The density of Ta3Nb4VN8 (Cm) should reach 10.61 g/cm³, within 0.04 g/cm³. The biaxial strain in the (001) plane needed for this is found by SevenNet-l3i5 calculations in SevenNet. The available settings are limited to -2.4, -1.2, 0, +1.2 and +2.4 %.

A first run at 0 % gives 10.32 g/cm³.

The value so far is too low. Since stretching a crystal usually lowers its density, the next setting is -2.4 %, which gives 10.69 g/cm³.

The results at -2.4 % and 0 % bracket the target. A run at -1.2 %, between them, gives 10.50 g/cm³.

With the target of 10.61 g/cm³ falling between the results for the neighbouring settings -2.4 % and -1.2 %, and neither within tolerance, the search ends without a match. The best available setting is -2.4 %, giving 10.69 g/cm³. The target would be reached at about -1.9 % on a straight line between the two.